Target: an electron affinity of 1.34 eV, with a tolerance of 0.09 eV. Candidates: 8 films with (110) faces. Each is calculated in turn with rev-vdW-DF2 in VASP 6.6.1. The crystal structures had been relaxed with PBEsol before these calculations.

For each candidate, the band gap from earlier calculations is listed here.

| candidate | crystal structure | film | band gap (eV) |
|---|---|---|---|
| ZnSe(110) | zinc blende | 13.9 Å | 1.6 |
| KH(110) | rock salt | 4.0 Å | 2.2 |
| ZnSnP2(110) | I-42d | 8.0 Å | 0.6 |
| Pb2TeS(110) | P4/mmm | 12.6 Å | 0.5 |
| GaAs(110) | zinc blende | 8.0 Å | 0.9 |
| Si(110) | diamond | 9.6 Å, H-capped | 1.1 |
| YAl2N3(110) | Cmc2_1 | 5.0 Å | 1.5 |
| GaP(110) | – | 10 Å, P at the surface | 0.9 |

Earlier results for films with (110) faces point to a trend. A larger band gap mostly comes with a smaller electron affinity, so we pick candidates accordingly. Candidate one: Pb2TeS(110). Result: 4.10 eV. That result is too high, so a crystal with a larger band gap comes next: ZnSe(110), whose band gap is 1.6 eV. It gives 4.18 eV. The result for ZnSe(110) moved away from the target, against the rule of thumb, so the band gap is not all that counts. The search goes on. Since the value was above the target, KH(110) was tried next, with a larger band gap of 2.2 eV. The result was 1.40 eV. The result is close enough to 1.34 eV, so we have found the crystal we were after.